We wish to determine the strain along [001] under uniaxial stress that brings the transverse strain of Si4Ge3SnC2 (Cm) to -0.512 %, to within 0.050 %. The calculations are made in tblite with GFN1-xTB. The available settings are limited to -2, -1, +1 and +2 %, and the answer must be sought among these.

A first calculation is made at +1 %. The result is -0.245 %.

The current value is too high. From physics we expect the following: a crystal that is stretched in one direction usually shrinks across it. Following this, we continue with +2 % and obtain -0.482 %. This is within the tolerance of the target, so the search ends here after two runs.